This section locates, by PBEsol calculations in the unnamed plane-wave code, the pressure for which the shortest interatomic distance of AlN (wurtzite) equals 1.889 Å within 0.001 Å. Calculations are available only at -2, 0, 0.9 and 22.5 GPa.

A first run at 0 GPa returns 1.891 Å. It is known that pressure usually brings the atoms closer together. As the result was too high, the search moved to 22.5 GPa and obtained 1.833 Å. The linear estimate from the last two runs places the target near 0.78 GPa. We run at 0.9 GPa, the closest available setting, and obtain 1.889 Å. This result lies within the tolerance, which ends the search after three runs.